Question: which of 13 crystals of space group P4/mmm has a Debye temperature of 296.57 K, within 20.00 K? The Debye temperature is calculated one candidate at a time with PBEsol in GPAW 26.7.0.

From earlier calculations, the mean nearest-neighbour distance of each candidate is known:

```
candidate,mean nearest-neighbour distance (Å)
Sn4Te3Se,3.05
Al2PtRu,2.61
Mg4SiSn,2.80
TiNbRu2,2.65
Ti2TaNbC4,2.18
AlNi,2.48
CsBe4P3,2.35
Al3Ag,2.82
FeNi,2.48
TaNbRu2,2.70
HfNbC2,2.26
Li6BiSb,2.85
CsGeI2Br,3.07
```

Among crystals of space group P4/mmm, a larger mean nearest-neighbour distance has mostly gone with a lower Debye temperature in earlier results. The search uses this to pick candidates.

First candidate: TaNbRu2, Debye temperature 351.33 K.

The result is too high. Moving to a larger mean nearest-neighbour distance, Mg4SiSn at 2.80 Å gives 394.87 K.

The rule of thumb fails for Mg4SiSn: its result moved away from the target. So mean nearest-neighbour distance is not the only factor. The search goes on. To bring the value down, Sn4Te3Se is chosen for its larger mean nearest-neighbour distance (3.05 Å). Result: 228.09 K.

A linear estimate puts the target at a mean nearest-neighbour distance of about 2.95 Å. Li6BiSb comes nearest with 2.85 Å and yields 302.80 K.

This crystal matches the target within the tolerance, which ends the search after four runs.